One candidate at a time, PBEsol calculations in Quantum ESPRESSO give the ionisation energy of 12 films that contain sulfur until one reaches 4.7 eV, within 0.1 eV.

The mean nearest-neighbour distance of every candidate is known from earlier calculations and listed below.

```
candidate           crystal structure                    film  mean nearest-neighbour distance (Å)
VGaS4(110)                       Cmcm                  16.9 Å                                2.158
Ca3SeS2(11-20)                  P-6m2                   6.0 Å                                2.692
Zn3Hg2SeS4(010)                  Imm2                   5.9 Å                                2.356
Zn2Cd3Se2S3(11-20)                R3m                   4.1 Å                                2.356
CdHgSeS(11-20)                    R3m                   8.5 Å                                2.507
CdPbSeS(11-20)                    R3m                   8.2 Å                                2.601
Ta3P3S2O13(100)                     –  10 Å, S at the surface                                1.685
HgS(110)                  zinc blende                   6.2 Å                                2.487
ZnSiS3(010)                        Cc                   5.6 Å                                2.098
Pb4TeSe2S(100)                 I4/mmm                  15.4 Å                                2.923
CdPbS2(10-10)                    R-3m                   4.6 Å                                2.587
PdSeS(100)                     Pca2_1                   8.5 Å                                2.274
```

Among films that contain sulfur, those with a larger mean nearest-neighbour distance mostly have a lower ionisation energy, according to earlier results. The choice follows that. First up: Pb4TeSe2S(100). Result: 4.3 eV. Too low. A crystal with a smaller mean nearest-neighbour distance comes next: Ca3SeS2(11-20), at 2.692 Å. It gives 4.4 eV. The last two points suggest, on a straight line, a mean nearest-neighbour distance of about 1.999 Å. With 2.098 Å, ZnSiS3(010) is the closest remaining choice, giving 6.4 eV. A straight line through the last two results puts the target at a mean nearest-neighbour distance of about 2.603 Å. Closest among those left is CdPbSeS(11-20) (2.601 Å), which gives 4.9 eV. The search ends without a match. Judging by the results so far and the rule behind the search, the wanted crystal should have a mean nearest-neighbour distance between 2.601 Å and 2.692 Å. None of the untried candidates falls in that range. The closest result was that of CdPbSeS(11-20), at 4.9 eV.